The aim is to find the share of Pb replaced by Mg at which the volume per atom of PbSe (rock salt) reaches 25.087 Å³, within 0.400 Å³. This is determined by calculations with PET-OMAD-S in UPET 0.3.1. Of all conceivable settings, runs are possible only at 0, 25, 50, 75 and 100 %.

At 25 %, the first calculation yielded 26.810 Å³.

As the result lies above the target and the trend is not yet known, a second point was calculated at 75 %, with the result 22.815 Å³.

From a straight line through the last two points, the target is expected at approximately 47 %, so the nearest available setting, 50 %, was used next, giving 25.009 Å³.

This lies within the tolerance, and the search was completed.